The longitudinal speed of sound of crystals that contain beryllium: a search for a target value

Among 10 crystals that contain beryllium, we look for a longitudinal speed of sound of 6.594 km/s. Anything within 0.100 km/s will do. The longitudinal speed of sound comes from PET-MAD-S 1.6 calculations in UPET 0.3.1, done for one candidate after another. Before we start, here is the volume per atom of each candidate, taken from earlier calculations.

| candidate | structure | volume per atom (Å³) |
|---|---|---|
| Be2CdN2 | P-3m1 | 8.9 |
| Be2SiSnSb4 | I-4 | 26.2 |
| BeAgSb | P6_3mc | 19.9 |
| BaBeS4 | P2_1/c | 22.0 |
| Zn6Be4Te6Se3S | Pm | 23.6 |
| Mg2BeCd4Se7 | R3m | 26.4 |
| Li2Be2SbAs | P-6m2 | 17.7 |
| MgBeCd2Te4 | P3m1 | 31.6 |
| Be5TeS4 | I-4m2 | 15.9 |
| BeCuN | P2_1/c | 9.9 |

We can use a trend seen in crystals that contain beryllium. Those with a larger volume per atom mostly have a lower longitudinal speed of sound.

The first candidate is MgBeCd2Te4. Its longitudinal speed of sound comes out at 3.442 km/s. With the result below the target, the search moved to Li2Be2SbAs, whose volume per atom is smaller at 17.7 Å³, and obtained 4.915 km/s. Since the value is too low, a crystal with a smaller volume per atom is chosen next. This is Be2CdN2, with 8.9 Å³, and it gives 7.022 km/s. A linear estimate from the last two results points to a volume per atom near 10.7 Å³. The closest remaining candidate is BeCuN, with 9.9 Å³. Its result is 6.581 km/s. So this is the crystal that matches the target of 6.594 km/s. The search ends.